Among 12 point defects in crystals that contain indium, we look for one with a substitution energy of 0.449 eV, within 0.100 eV. The substitution energy is calculated for one candidate at a time with PBEsol in the unnamed plane-wave code. Previous calculations have established the distance to the site's neighbours of every candidate. These values are collected in the following table.

```
candidate     crystal structure                                                                defect  mean distance to neighbours (Å)
Sr2InPd2                   C2/c                                            Hg-doped, cell of 30 atoms                            2.813
AlGaIn2N4                  P2_1                                            Fe-doped, cell of 32 atoms                            1.984
InPd                  CsCl type                                            Ag-doped, cell of 32 atoms                            2.870
Sc2GaInN4                P2_1/m                                            Cd-doped, cell of 32 atoms                            2.299
Sc4Al2GaInN8               P2/m                                            Ge-doped, cell of 32 atoms                            2.149
Sc2GaInO6                    R3                                            Sn-doped, cell of 40 atoms                            2.105
In3Au4Sn3                  P3m1                                            Ag-doped, cell of 30 atoms                            2.845
In2O3                      Ia-3                                             H-doped, cell of 40 atoms                            2.308
InAgSe2                    R-3m                                            Te-doped, cell of 52 atoms                            2.898
ScIn3S6                      R3                                            Se-doped, cell of 30 atoms                            2.704
In3AgP2Se2                P-4m2                                            Tl-doped, cell of 32 atoms                            2.596
Al2InP3                    P3m1  Pb-doped, −2.4% biaxial strain in the (0001) plane, cell of 24 atoms                            2.621
```

For point defects in crystals that contain indium, earlier results suggest a useful rule: where the distance to the site's neighbours is larger, the substitution energy is mostly lower. This helps decide which candidate to try. We start with Fe-doped AlGaIn2N4. Its substitution energy is 2.076 eV. To bring the value down toward the target, we take H-doped In2O3, with a larger distance to the site's neighbours of 2.308 Å. Its result is 3.677 eV. The rule of thumb does not hold for H-doped In2O3, whose result moved away from the target. Other things besides the distance to the site's neighbours matter, so the search continues. To bring the value down toward the target, we take Te-doped InAgSe2, with a larger distance to the site's neighbours of 2.898 Å. Its result is 0.410 eV. This result is within the tolerance, and so this crystal is the answer to the search.